Target minimum direct gap for MgZnO2 (P3m1): a scan over biaxial strain in the (11-20) plane

The aim is to find the biaxial strain in the (11-20) plane at which the minimum direct gap of MgZnO2 (P3m1) reaches 1.82 eV, within 0.01 eV. Calculations with revPBE+D3(BJ) in GPAW answer this. All calculations start from structures that PBEsol had already relaxed. Calculations could be carried out at 0, +1, +2 and +3 % and at no other settings.

Run one is at 0 %, with a result of 1.88 eV. Since the first setting lies at one end of the range, a result that is too high leaves only one side open. The search moves to +2 %. This run gives 1.75 eV. The last two runs suggest, on a straight line, a setting of about +0.9 %. The closest available choice is +1 %, which gives 1.82 eV. The result falls within the tolerance. In total, the search took three runs.